**Which of the crystals with the half-Heusler structure that contain silicon has the wanted bulk modulus**

The bulk modulus of 15 crystals with the half-Heusler structure that contain silicon is not yet known. One with 30 GPa, within 6 GPa, is wanted. They are calculated one at a time with PBEsol in VASP 6.6.1.

The table below gives the volume per atom of each candidate, taken from earlier calculations.

| candidate | volume per atom (Å³) |
|---|---|
| HfPdSi | 17.988 |
| HfRuSi | 17.752 |
| VCoSi | 12.857 |
| NbRuSi | 16.727 |
| TiNiSi | 13.980 |
| TaPtSi | 17.526 |
| VRuSi | 15.103 |
| TiPtSi | 16.593 |
| BaSrSi | 38.352 |
| ZrPdSi | 18.319 |
| NbCoSi | 14.403 |
| ZrPtSi | 18.653 |
| IrMoSi | 16.305 |
| FeSiAs | 13.786 |
| LiInSi | 19.829 |

In crystals with the half-Heusler structure that contain silicon, volume per atom and bulk modulus mostly move in opposite directions, according to earlier results. So a larger volume per atom points to a lower bulk modulus. This guides the choice.

The search starts with TaPtSi, whose bulk modulus is 203 GPa. Since this exceeds the target, the search moves to a larger volume per atom. BaSrSi has 38.352 Å³ and gives 26 GPa. This crystal is the one sought. No further candidates need checking.